### Matching a target band gap within crystals of space group Cmc2_1

Target: a band gap of 3.2 eV, within 0.2 eV, among 14 crystals of space group Cmc2_1. Candidates are computed in turn with HSE06 in VASP 6.6.1. Structures come from an earlier relaxation with PBEsol.

Below, the mean atomic mass of each candidate, known in advance.

| candidate | mean atomic mass (u) |
|---|---|
| NaSi2N3 | 20.20 |
| Li2SnS3 | 38.13 |
| Ag2GeS3 | 64.09 |
| SiGe | 50.36 |
| Ti2N2O | 27.95 |
| Hf2N2O | 80.20 |
| Li2SiO3 | 14.99 |
| MnS | 43.50 |
| Ti2SeN2 | 40.54 |
| MgPb2Se2S | 104.78 |
| Ge2N2O | 37.85 |
| Ga2O3 | 37.49 |
| Ba2YGaS5 | 65.95 |
| Ge2As2O | 62.22 |

For crystals of space group Cmc2_1, earlier results suggest that the band gap is mostly smaller where the mean atomic mass is higher, so the choice follows the mean atomic mass. The search starts with Ti2SeN2, which gives 1.6 eV. Since the result falls short of the target, the next candidate is chosen with a lower mean atomic mass. This is NaSi2N3, with a mean atomic mass of 20.20 u, and its calculation yields 5.7 eV. From the last two results, a straight line points to a mean atomic mass near 32.60 u. Ti2N2O is nearest among those left, with 27.95 u, and gives 3.3 eV. This is the crystal that was wanted, and the search ends.